To find which of 10 crystals of space group R3m reaches an elastic constant C13 of 25.07 GPa to within 2.00 GPa, candidates were calculated in turn using PET-MAD-S 1.6 as implemented in UPET.

For each candidate, the volume per atom had already been calculated. These values are as follows.

```
candidate    volume per atom (Å³)
Ga5As2P3                   21.220
GePb5C2                    25.859
Pt4Te3SeS4                 24.342
Mg2ZnHgTe4                 32.825
SnPb3Te2Se2                31.844
ScAl2GaN4                   9.293
GeSnTeSe                   28.474
Al7Sb5As2                  27.599
Ga2SbAs                    25.845
ScBN2                      10.085
```

Among crystals of space group R3m, a larger volume per atom has in earlier results mostly gone with a lower elastic constant C13, which served as a guide in choosing the next candidate.

1. For GeSnTeSe, the first crystal calculated, the elastic constant C13 is 20.64 GPa.
2. Since the value falls short of the target, the next candidate is GePb5C2, whose volume per atom is smaller at 25.859 Å³. Its result is 25.43 GPa.

Its result meets the target of 25.07 GPa within the tolerance, which identifies it as the crystal sought.